Finding the strain along [100] under uniaxial stress that gives Mn3CuAu2Sn2 (Amm2) a target maximum atomic spin moment

We want the maximum atomic spin moment of Mn3CuAu2Sn2 (Amm2) to come to 3.387 μB, give or take 0.005 μB, and we look for the strain along [100] under uniaxial stress that does this. Each run is a PBE calculation in FLEUR. We can only run the calculation at the following settings: -1, 0, +1 and +2 %.

Our first calculation is at +1 %. It gives 3.460 μB. Since the result is too high and one run gives no direction, we add a run at 0 %. It gives 3.421 μB. Drawing a straight line through the last two points, we expect the target at about -0.9 %. At -1 %, the nearest setting we can use, the result is 3.387 μB. With this, we are within the tolerance of the target, and no further runs are needed.

The following table summarises the runs discussed so far, from first to last.

```
strain (%)	max. spin moment of an atom (μB)
1	3.460
0	3.421
-1	3.387
```